The question was at which pressure the lattice parameter a of Ti5Si3Ge2 (P2/m) reaches 6.66 Å, within 0.01 Å. It was answered by calculations with PBEsol in Quantum ESPRESSO. No runs can be made at settings other than 0, 1.5, 3 and 4.5 GPa.

A first run was made at 1.5 GPa and gave 6.69 Å. It is known that pressure usually shortens the lattice parameters. With the current value too high, the search was therefore moved to 4.5 GPa, where 6.64 Å was found. A straight line through the last two results gives about 3.3 GPa for the target. The nearest available setting is 3 GPa, which gave 6.66 Å. This agrees with the target of 6.66 Å within the tolerance. In total, three runs were made.